At which uniaxial strain along z does the shortest interatomic distance of Ge (diamond) reach 2.452 Å, within 0.002 Å? We answer this with LDA calculations in the unnamed plane-wave code. The available runs cover -3, -2.5, -1.5, -1, -0.5, 0, +0.5, +1, +1.5, +2, +2.5 and +3 % and no other settings.

We start at 0 % and obtain 2.434 Å. The value so far is too low. Since stretching a crystal usually moves its atoms apart, the search moves to +2.5 %, which gives 2.455 Å. The last two runs, joined by a straight line, point to roughly +2.14 %. At +2 %, the nearest available setting, the result is 2.451 Å. This value falls within the tolerance, and the search concludes.